**Tuning the ionisation energy of NiO2 (single layer) by biaxial strain in its plane**

For NiO2 (single layer), the biaxial strain in its plane that gives an ionisation energy of 8.19 eV, within 0.01 eV, is sought with WC calculations in SIESTA. Available settings for runs: -1.5, 0, +1.5 and +3 %, and none in between.

The first run, at 0 %, gives 8.12 eV. One run cannot tell which way raises the value. A run at −1.5 % gives 8.19 eV. That is close enough to 8.19 eV, within tolerance, so no further run is made.